## Which of the crystals that contain silicon has the wanted formation energy

The target is a formation energy of -2.469 eV/atom, within 0.100 eV/atom, and the candidates are 13 crystals that contain silicon. Calculations with PBE+U in VASP are run for one of them at a time.

From earlier calculations we already know the volume per atom of every candidate. They are collected here.

| candidate | structure | volume per atom (Å³) |
|---|---|---|
| GdNi9Si4 | I4/mcm | 12.3 |
| CaGd3Pt2Si6 | P6/mmm | 26.9 |
| EuNi2Si | Pnma | 16.5 |
| CsCrSiO4 | Pnma | 18.6 |
| EuSc2PdSi3 | Pnma | 19.3 |
| Ca4GdSiGe2 | I4/mcm | 27.1 |
| YFeSi2O7 | C2 | 12.0 |
| EuPd4Si4 | I4/m | 18.4 |
| EuPd6Si6 | Ibam | 16.0 |
| Eu4MgSi2N6 | Fddd | 15.5 |
| SrCo2Si2O8 | C2 | 14.7 |
| Ca2VSi2O8 | P4bm | 13.5 |
| Sm2Gd3Si10 | P6/mmm | 19.8 |

We are guided by earlier results for crystals that contain silicon, in which those with a larger volume per atom mostly show a higher formation energy.

Our first choice is EuSc2PdSi3. The result is -0.724 eV/atom. The result exceeds the target. Next comes YFeSi2O7, with a smaller volume per atom of 12.0 Å³, and it gives -3.096 eV/atom. The straight line through the two most recent results meets the target at a volume per atom near 13.9 Å³. So Ca2VSi2O8 is next, at 13.5 Å³, and it gives -3.136 eV/atom. With Ca2VSi2O8, the value went the wrong way despite the rule of thumb. Evidently the volume per atom is not the only factor, and the search goes on. Since the value is too low, we pick a candidate with a larger volume per atom. That is EuNi2Si, at 16.5 Å³, which yields -0.410 eV/atom. A straight line through the last two results puts the target at a volume per atom of about 14.2 Å³. Of the remaining candidates, SrCo2Si2O8 comes nearest (14.7 Å³), and it gives -2.519 eV/atom. With this crystal the target of -2.469 eV/atom is met, and the search ends after five runs.